We seek a crystal among 9 crystals of space group I-43d with a volume per atom of 17.19 Å³, within 0.40 Å³. The volume per atom is computed for one candidate at a time. The calculations use r2SCAN in GPAW. For every candidate, the mean atomic mass is already known. It is listed below.

| candidate | mean atomic mass (u) |
|---|---|
| Al | 27 |
| Ge3As4 | 74 |
| La4Rh3 | 123 |
| Y2C3 | 43 |
| Ga | 70 |
| Hf3P4 | 94 |
| In | 115 |
| Hf3As4 | 119 |
| Zn | 65 |

The choice rests on earlier results for crystals of space group I-43d. There, a higher mean atomic mass mostly comes with a larger volume per atom.

1. The first candidate is Ge3As4. Its volume per atom comes out as 23.19 Å³.
2. The result lies above the target. So we move to a lower mean atomic mass. Al, with 27 u, gives 17.21 Å³.

The result meets 17.19 Å³. So this crystal is the answer.